At what pressure does Zr3Hf2O10 (R-3m) reach a density of 8.041 g/cm³, within 0.010 g/cm³? I worked it out with PBE calculations in SIESTA. My runs are limited to 0, 2, 4, 6 and 8 GPa, with nothing in between.

My first run was at 0 GPa, which gives 7.853 g/cm³. The current value is too low. I went to 2 GPa because pressure raises the density, and that run returned 7.915 g/cm³.

The straight line through the last two results hits the target around 6.1 GPa. The closest setting is 6 GPa, and that gives 8.036 g/cm³. Since this is within the tolerance, I ended the search here.